**Finding the biaxial strain in its plane that gives ZnCl2 (single layer) a target minimum direct gap**

At what biaxial strain in its plane does the minimum direct gap of ZnCl2 (single layer) come to 4.57 eV, within 0.01 eV? To find out, we ran PBEsol calculations in GPAW at several settings. Runs are only possible at the following settings: -0.75, 0, +0.75 and +1.5 %.

Starting from 0 %, the result is 4.64 eV.

Because the result is too high and the trend is not yet known, a second calculation follows at +0.75 %, with 4.61 eV.

Drawing a straight line through the last two results puts the target near +1.75 %, so we run at +1.5 %, the closest setting available, and get 4.57 eV.

The result is within the tolerance, which completes the search after three runs.